**Locating a desired value of band gap among crystals that contain aluminium**

Among 13 crystals that contain aluminium, a crystal with a band gap of 4.57 eV, within 0.20 eV, was sought by calculating the band gap of one candidate after another with PBEsol in VASP 6.6.1. The candidates and their mean nearest-neighbour distance, as known from earlier calculations, are set out below.

| candidate | structure | mean nearest-neighbour distance (Å) |
|---|---|---|
| Al3InHg2Te8 | C2 | 2.677 |
| AlIn5As4P2 | Pmm2 | 2.529 |
| AlGa2InP4 | P-42m | 2.390 |
| Sc3AlIn2N6 | P31m | 2.018 |
| NbAl2Ni9 | P4/mmm | 2.487 |
| BaHfAl6Ni4 | P6/mmm | 2.565 |
| Al3Cd | P-6m2 | 2.846 |
| Ga3AlN4 | Cc | 1.917 |
| Al2ClF5 | I4/mmm | 1.876 |
| GaAl3N4 | C2/m | 1.903 |
| LaAlO3 | R3 | 2.027 |
| Al6Sn | C2/m | 2.847 |
| AlGa3In2As3P3 | Cm | 2.422 |

For crystals that contain aluminium, earlier calculations indicate that the band gap is mostly smaller where the mean nearest-neighbour distance is larger. The search made use of this.

The first candidate is AlIn5As4P2, whose band gap comes out as 0.19 eV. The value being too low, the search turns to Al2ClF5, which has a smaller mean nearest-neighbour distance (1.876 Å). Its calculated value is 4.56 eV. Its result meets the target of 4.57 eV within the tolerance, which identifies it as the crystal sought.